Which of 14 crystals of four elements has a transverse speed of sound of 2.95 km/s, within 0.10 km/s? Candidates are calculated one by one, using MACE-MPA-0 in MACE. For guidance, the mean atomic mass of each candidate, already known, is tabulated below.

```
candidate            mean atomic mass (u)
AlNiRuMo (P4mm)                      70.7
TiNbMo2N4 (P3m1)                     48.6
Cd4Te2SeS (R3m)                     102.0
AuPtSn6Bi2 (C2)                     152.2
ScInCu2O4 (P2/m)                     43.9
LaMg2SbO6 (R-3)                      40.5
SnPbBi2O6 (R-3)                      84.0
TaNbCo8Mo2 (P3m1)                    78.1
TiSbTe2Se2 (Pm)                      97.1
La2Al4Ni3Ag3 (Amm2)                  73.8
TiNb2Co7Mo3 (R3m)                    71.9
LaScCO (R3m)                         53.0
In2CuBiSe2 (I-4m2)                  110.0
ScInCu2O4 (P-3m1)                    43.9
```

Past results for crystals of four elements suggest that a higher mean atomic mass mostly means a lower transverse speed of sound, and this is used to guide the search.

LaScCO was calculated first and gives 3.29 km/s. Since the value is too high, the search moves to a higher mean atomic mass and takes AlNiRuMo (70.7 u), which yields 3.21 km/s. The value exceeds the target. We therefore moved to TaNbCo8Mo2, whose mean atomic mass is higher at 78.1 u, and obtained 2.88 km/s. The result lies within tolerance of the target of 2.95 km/s, so the search closes with this crystal.